We searched 9 crystals that contain zirconium for one with a maximum zone-centre phonon frequency without LO shift of 272 cm⁻¹, within 20 cm⁻¹, computing the maximum zone-centre phonon frequency without LO shift of each candidate in turn with PET-OMat-S in UPET. For each candidate the mean nearest-neighbour distance is already known from earlier calculations:

```
candidate         mean nearest-neighbour distance (Å)
BaZrAl6 (P4/mmm)                                2.980
ZrSiGe2 (R3m)                                   2.482
Zr2InCdNi (Cmmm)                                2.690
ZrTaCu2 (P4mm)                                  2.718
ZrVRuN3 (P-6)                                   2.088
ZrTi2MoC4 (C2/m)                                2.179
ZrV2C3 (I4/mmm)                                 2.060
ZrV2MoSi4 (Pmm2)                                2.564
ZrNb2CN2 (Imm2)                                 2.223
```

The choice is guided by earlier results for crystals that contain zirconium, in which a larger mean nearest-neighbour distance mostly came with a lower maximum zone-centre phonon frequency without LO shift.

1. For ZrVRuN3, the first candidate, the maximum zone-centre phonon frequency without LO shift is 616 cm⁻¹.
2. The result exceeds the target, so the next choice was ZrV2MoSi4, with its larger mean nearest-neighbour distance of 2.564 Å. It gives 419 cm⁻¹.
3. A straight line through the last two results puts the target at a mean nearest-neighbour distance of about 2.919 Å. Of the remaining candidates, BaZrAl6 (2.980 Å) comes nearest, and it gives 265 cm⁻¹.

The target, 272 cm⁻¹, is thus matched within the tolerance, and the search ends with this crystal after three runs.